The aim is to locate the strain along [001] under uniaxial stress for which the transverse strain of HfTi3O8 (P2) comes to −0.29 % within 0.06 %, using PBEsol in VASP. Keep in mind that the available settings are limited to -2, -1, +1 and +2 %.

At +2 %, the first result is −0.62 %. Because a crystal that is stretched in one direction usually shrinks across it, a result that is too low points toward −1 %. Running that setting gives 0.32 %.

Following a linear estimate based on the last two runs, the target lies near +0.9 %. The nearest available choice, +1 %, gives −0.31 %. That meets the target within the tolerance, so we can stop here.

All of the runs mentioned so far are collected below, in the order in which they were made.

```
strain (%)  transverse strain (%)
2                           −0.62
−1                           0.32
1                           −0.31
```